At which pressure does the band gap of Sc3AlGa2N6 (Cm) come to 2.105 eV, within 0.010 eV? We answer this with PBE calculations in the unnamed plane-wave code. Runs are available at 0, 4, 8, 12 and 16 GPa and at no other setting.

The search begins at 0 GPa, which gives 2.430 eV. The opening run at the edge of the range returns a value above the target. That leaves settings on one side only, and 8 GPa comes next, with a result of 2.073 eV. With the target between the values at 0 GPa and 8 GPa, we try 4 GPa, between the two, and get 2.125 eV. No available setting meets the tolerance. The neighbouring settings 4 GPa and 8 GPa bracket the target of 2.105 eV, yet both miss it. Of the two, 4 GPa comes closest at 2.125 eV. Linear interpolation places the target at about 5.5 GPa.